Among films that contain strontium, one with the right ionisation energy

Which of 11 films that contain strontium has an ionisation energy of 4.25 eV, within 0.10 eV? To find out, the ionisation energy is calculated with PBE in CP2K, one candidate at a time. From earlier calculations, the band gap of each candidate is already known:

| candidate | crystal structure | film | band gap (eV) |
|---|---|---|---|
| SrBrF(100) | P4/nmm | 10.4 Å | 4.17 |
| SrCa2H2F4(110) | – | 10 Å, H at the surface | 4.66 |
| SrCa2Cl2F4(110) | – | 10 Å, Cl at the surface | 5.48 |
| SrBiBrO2(100) | Cmcm | 5.9 Å | 2.24 |
| SrHfCO(11-20) | R3m | 3.4 Å | 0.70 |
| Sr2ZnWO6(010) | P2_1/c | 11.2 Å | 2.38 |
| SrTe2(001) | Pa-3 | 15.9 Å | 1.50 |
| SrMoGeO6(11-20) | P312 | 7.7 Å | 1.34 |
| SrAgSeF(100) | P4/nmm | 6.3 Å | 0.53 |
| SrTe(110) | rock salt | 14.0 Å | 1.48 |
| Sr2HfO4(010) | Pbam | 15.5 Å | 2.98 |

The search is guided by earlier results for films that contain strontium, in which a larger band gap usually came with a higher ionisation energy. The search starts with Sr2ZnWO6(010), whose ionisation energy turns out to be 6.05 eV. The result is too high. Aiming lower, we pick a candidate with a smaller band gap, namely SrHfCO(11-20) with 0.70 eV, and obtain 2.78 eV. A straight line through the last two results puts the target at a band gap of about 1.46 eV. Of the crystals left, SrTe(110) comes nearest, at 1.48 eV, and gives 3.64 eV. The last two results, taken along a straight line, suggest a band gap of about 2.03 eV. Among the remaining candidates, SrBiBrO2(100) with 2.24 eV lies closest. Its result is 6.11 eV. If the last two results are joined by a straight line, the target falls at a band gap of roughly 1.67 eV. Of the remaining crystals, SrTe2(001) (1.50 eV) is nearest, and it yields 4.34 eV. That is close enough to the target to end the search, after five runs, with this crystal.